This page records a search among 13 crystals that contain caesium for a density of 4.47 g/cm³, with a tolerance of 0.10 g/cm³. Each candidate is calculated in turn with AM05 in SIESTA. The table below gives the mean atomic mass of each candidate, which is already known.

| candidate | mean atomic mass (u) |
|---|---|
| Cs2PdCl6 (Fm-3m) | 64.99 |
| CsK3Au4 (Im-3m) | 129.76 |
| CsBr (rock salt) | 106.41 |
| Cs3KAu4 (Im-3m) | 153.21 |
| CsPbBr3 (Pnma) | 115.96 |
| CsPH2O4 (P2_1/m) | 28.74 |
| CsNaSeO4 (P-3m1) | 42.70 |
| Cs4I3Br (Im-3m) | 124.03 |
| Cs5Ca2As3 (I4/mmm) | 96.95 |
| Cs2PtBr6 (Fm-3m) | 104.48 |
| CsTl3Pb4Br12 (Pm) | 126.68 |
| CsGeI3 (cubic perovskite) | 117.25 |
| Cs2IBr (P4/mmm) | 118.16 |

In earlier work on crystals that contain caesium, the density has generally been higher where the mean atomic mass is higher, so we pick candidates with that in mind.

The first candidate is CsK3Au4, and its density comes out as 6.81 g/cm³. Since the value is too high, a crystal with a lower mean atomic mass comes next. That is Cs2PdCl6, at 64.99 u, and it yields 3.71 g/cm³. Too low, then, so we look for a higher mean atomic mass and pick Cs5Ca2As3 (96.95 u). The result is 4.17 g/cm³. The last two results, taken on a straight line, reach the target at a mean atomic mass of approximately 117.79 u. The candidate closest to this value is Cs2IBr (118.16 u), for which the result is 4.42 g/cm³. This crystal is the one sought, which ends the search after four runs.